# Matching a specified volume per atom among crystals that contain gallium

This search determines which of 10 crystals that contain gallium reaches a volume per atom of 18.716 Å³ within 0.500 Å³. The volume per atom is obtained with SevenNet-l3i5+D3(BJ) in SevenNet 0.13.0, for one candidate per run.

The mean atomic mass of each candidate is already known and is listed below.

```
candidate,mean atomic mass (u)
Ga2InSb3 (P6_3mc),103.26
Al5GaN6 (P31m),24.06
Sc2GaInO6 (R3),37.04
Y2AlGaO6 (Cm),37.05
Y3AlGa4N8 (C222),42.79
AlGaIn2O6 (P-3m1),42.23
ScGaCu2O4 (C2/m),38.22
LuAlGa2S6 (R3),53.38
Ga3InSe3S (P3m1),74.12
ScGaO3 (R3m),32.54
```

Selection rule, valid for crystals that contain gallium: a higher mean atomic mass mostly indicates a larger volume per atom, according to earlier results. For ScGaCu2O4, the first crystal calculated, the volume per atom comes out as 11.854 Å³. Since the value falls short of the target, the search moves to a higher mean atomic mass. LuAlGa2S6, at 53.38 u, gives 19.032 Å³. This is the crystal that was looked for. No further candidates are examined.